### Locating the thickness of a film with (11-20) faces at which GaTlAsP (P3m1) reaches a set ionisation energy

The task is to find the thickness of a film with (11-20) faces that puts the ionisation energy of GaTlAsP (P3m1) at 5.0 eV, with a tolerance of 0.1 eV. We calculate with LDA, using GPAW 26.7.0. The crystal structures were relaxed beforehand with PBEsol, a different method from the one used here. The available settings are 4.1, 6.1, 8.2 and 10.2 Å. There are no runs at any other setting.

We start at 4.1 Å. That gives 5.5 eV.

We started at one end of the settings and landed too high. So the search continues on the only side left, with 8.2 Å, giving 5.2 eV.

Right direction, too short a step. So we go on to 10.2 Å, which gives 5.0 eV.

At 10.2 Å the result is 5.0 eV, within the tolerance. Done after three runs.